Using GPAW with PBE, we calculate the ionisation energy of 13 films with (100) faces, one at a time, looking for a value of 5.72 eV within 0.08 eV.

For each candidate the band gap is known from earlier work, and the values are shown below.

| candidate | crystal structure | film | band gap (eV) |
|---|---|---|---|
| Li3AgBrCl3(100) | I4mm | 5.2 Å | 3.22 |
| Bi2SeO2(100) | I4/mmm | 3.9 Å | 1.49 |
| GeSe2(100) | Fdd2 | 12.8 Å | 1.17 |
| ZrTiO4(100) | I-4m2 | 5.9 Å | 2.60 |
| MgF2(100) | – | 9 Å, F at the surface | 6.41 |
| MgZn2SeS2(100) | I-4m2 | 8.0 Å | 2.30 |
| Na3AsSe4(100) | P-42_1c | 7.4 Å | 1.54 |
| As2Te3(100) | C2/m | 20.9 Å | 0.51 |
| NaLaTi2O6(100) | I-42m | 8.2 Å | 2.31 |
| AlIn2Cu3O6(100) | C2/m | 14.3 Å | 0.15 |
| Si4GeSn(100) | Imm2 | 6.0 Å, H-capped | 1.12 |
| Ga2AsP(100) | Pmn2_1 | 3.9 Å | 1.75 |
| YClO(100) | P4/nmm | 5.9 Å | 3.46 |

To guide the choice, we rely on earlier results for films with (100) faces: where the band gap is larger, the ionisation energy is mostly higher as well.

1. The search begins with MgF2(100), for which the result is 9.50 eV.
2. This is too high, so the next candidate should have a smaller band gap: Na3AsSe4(100), with 1.54 eV. It gives 5.75 eV.

Na3AsSe4(100) gives 5.75 eV, which meets the target of 5.72 eV. That completes the search after two runs.